## Finding a crystal with a target Debye temperature among crystals of three elements

The task is to find a Debye temperature of 447.72 K, within 10.00 K, among 9 crystals of three elements. Candidates are calculated one at a time using CHGNet 0.3.0 in the chgnet package. The table lists the volume per atom for each candidate, taken from earlier calculations.

| candidate | volume per atom (Å³) |
|---|---|
| Mg3CuO4 (Pm-3m) | 9.589 |
| CdCo2O3 (Cm) | 13.705 |
| Mg2Cd3Se5 (I-4m2) | 28.999 |
| LiTaO3 (R3c) | 10.937 |
| La2CoO4 (I4/mmm) | 14.619 |
| MgHgSe2 (P-4m2) | 28.973 |
| Ga4As3N (P-43m) | 20.560 |
| NaSbO3 (R-3) | 13.570 |
| InAlN2 (Pmn2_1) | 13.062 |

Earlier results for crystals of three elements show that those with a larger volume per atom mostly have a lower Debye temperature. This guides the choice of candidates.

We begin with Ga4As3N, which gives 171.11 K. Since the value is below the target, we turn to Mg3CuO4, with a smaller volume per atom of 9.589 Å³. It returns 609.91 K. A straight line through the last two results puts the target at a volume per atom of about 13.644 Å³. Of the remaining candidates, CdCo2O3 comes nearest (13.705 Å³), and it gives 254.68 K. Linear estimate from the last two results: a volume per atom of about 11.468 Å³. The nearest remaining candidate, LiTaO3 at 10.937 Å³, gives 446.06 K. The result is close enough to 447.72 K, and this crystal completes the search.